The question is which biaxial strain in the (0001) plane brings the mean nearest-neighbour distance of TiMo3S8 (P-6m2) to 2.388 Å, within 0.001 Å. Calculations with PBE+D3(BJ) in VASP answer it. The available settings are -3, -2, -1 and 0 %. No others can be run.

The search starts at -1 %. The result is 2.395 Å. The value so far is too high. It is known that stretching a crystal usually moves its atoms apart. This points to -2 %. The run there gave 2.388 Å. This matches the target within the tolerance. The search ends here.